We look for the biaxial strain in the (0001) plane that brings the density of Hf3Ti4N7 (R-3m) to 9.29 g/cm³, within 0.01 g/cm³, calculating each setting with PET-MAD-S 1.6 in UPET 0.3.1. Only the settings -0.8, 0, +0.8 and +1.6 % are available, so the search is limited to these values.

At 0 %, the first result is 9.37 g/cm³.

Our value is too high, and stretching a crystal usually lowers its density. The search therefore moves to +0.8 %, where we get 9.29 g/cm³. This is within the tolerance, so the search ends here.